In this exercise we look among 9 nitrogen-doped crystals for one with a substitution energy of 3.8 eV, within 0.3 eV. The substitution energy is calculated for one candidate at a time with MACE-MPA-0 in MACE 0.3.16. Before starting, we gather the change in volume per atom of each candidate from earlier calculations in the following table.

```
candidate  crystal structure                                                              defect  change in volume (%)
MoSi3C4                 P3m1                                           N-doped, cell of 32 atoms                -1.030
ZrC                rock salt                                           N-doped, cell of 32 atoms                -0.554
Sc3InB                 Pm-3m                                           N-doped, cell of 35 atoms                -1.315
Ta4NbC5                 C2/m                                           N-doped, cell of 30 atoms                -0.136
Zn4SiSnO8              F-43m                                           N-doped, cell of 56 atoms                -0.271
InGaZnO4                 R3m                                           N-doped, cell of 28 atoms                 0.242
KTaO3       cubic perovskite                                           N-doped, cell of 40 atoms                 0.449
SnO2                P4_2/mnm  N-doped, −0.8% biaxial strain in the (001) plane, cell of 24 atoms                 0.189
Ti2C                I4_1/amd                                           N-doped, cell of 24 atoms                -0.414
```

Since earlier results for nitrogen-doped crystals show that those with a larger change in volume per atom mostly have a higher substitution energy, we let the change in volume per atom guide our choice.

We start with N-doped MoSi3C4, whose substitution energy comes out as -1.5 eV. Too low. A crystal with a larger change in volume per atom should bring us closer, so we try N-doped Ta4NbC5 with -0.136 %, which gives -0.8 eV. Because the value is below the target, we look for a larger change in volume per atom and take N-doped KTaO3 (0.449 %). Its result is 4.8 eV. A straight line through the last two results puts the target at a change in volume per atom of about 0.345 %. Nearest remaining: N-doped InGaZnO4 (0.242 %), which gives 4.1 eV. This is the crystal we wanted, found after four runs.